Calculations with LDA (VASP) were used to establish which biaxial strain in the (0001) plane brings the density of Mg2ZnO3 (P-3m1) to 4.793 g/cm³, with a tolerance of 0.010 g/cm³. At -2, -1, 0, +1 and +2 %, and at no other setting, runs could be performed.

Starting at 0 %, the calculation yields 4.899 g/cm³. So far the result is too high, and stretching a crystal usually lowers its density. The search therefore moves to +1 %, where the value is 4.830 g/cm³.

From a straight line through the two most recent results, the target should be met at roughly +1.5 %. At +2 %, the nearest available setting, the result is 4.762 g/cm³. Between the adjacent settings +1 % and +2 % the results enclose 4.793 g/cm³ without either lying within the tolerance. A linear estimate between them gives about +1.5 %. The closest of the computed results is 4.762 g/cm³, obtained for +2 %.